## Which of the crystals that contain zirconium has the wanted mean nearest-neighbour distance?

Which of these 12 crystals that contain zirconium has a mean nearest-neighbour distance of 2.173 Å, within 0.020 Å? To answer that, the candidates were calculated one at a time with PET-OMAD-S in UPET.

For each candidate, the mean atomic mass is already known, as listed below.

| candidate | mean atomic mass (u) |
|---|---|
| ZrPd2PtGe2 (P2/m) | 107 |
| Zr3Hf3RuN7 (I4mm) | 72 |
| ZrHf2O6 (P-3m1) | 60 |
| Zr2Nb2MoN5 (R3m) | 53 |
| ZrMoSi2 (Pmmm) | 61 |
| ZrMoSi3Ge (Amm2) | 57 |
| ZrTi2Os3 (P-3m1) | 126 |
| Zr3InN4 (Pm-3m) | 56 |
| Zr2AlRh4Sb (R-3m) | 93 |
| ZrTiO4 (P2_12_12) | 34 |
| Zr2VCN2 (I4mm) | 46 |
| ZrNbCN (R3m) | 53 |

Among crystals that contain zirconium, a higher mean atomic mass has mostly gone with a larger mean nearest-neighbour distance in earlier results. I used that to guide the choice.

For the first run I took ZrTi2Os3, and the result is 2.662 Å. The value is too high. Going to a lower mean atomic mass leads to Zr3Hf3RuN7 at 72 u, which gives 2.189 Å. This is close enough to the target of 2.173 Å, so the search ends here, after two runs.